The target is an electron affinity of 1.06 eV, within 0.10 eV. The candidates are 12 films with (110) faces. They are calculated one after the other with HSE06@PBE in GPAW. These calculations start from structures already relaxed with PBEsol. We start from earlier calculations of the band gap. The table gives it for every candidate.

```
candidate,crystal structure,film,band gap (eV)
RbKCl2(110),–,"9 Å, Rb at the surface",5.61
Ga5Sb2As3(110),–,"10 Å, Sb at the surface",0.90
SnC(110),zinc blende,"3.6 Å, H-capped",3.86
Cs2InAgF6(110),Fm-3m,6.4 Å,4.46
KF(110),rock salt,7.5 Å,6.66
GeO2(110),C222_1,13.2 Å,2.39
BN(110),zinc blende,6.4 Å,3.74
GaSb(110),zinc blende,8.6 Å,1.05
Pb2SeS(110),P4/mmm,9.0 Å,1.02
GePbSeS(110),Pmn2_1,7.6 Å,1.05
MgCdS2(110),P4/mmm,15.9 Å,1.14
MgCdTe2(110),I-42d,9.1 Å,2.73
```

We rely on a trend seen in films with (110) faces. There, the electron affinity is mostly smaller when the band gap is larger. The trend applies only to films with (110) faces.

1. GaSb(110) is calculated first and gives 3.72 eV.
2. Above target. We move to a larger band gap and calculate Cs2InAgF6(110), at 4.46 eV. This gives 3.30 eV.
3. This is too high. The next candidate should have a larger band gap. KF(110), at 6.66 eV, gives 0.77 eV.
4. The result is below the target, so we pick a crystal with a smaller band gap. This is RbKCl2(110), with 5.61 eV. It yields 1.04 eV.

The result matches the target within the tolerance. The search ends with this crystal after four runs.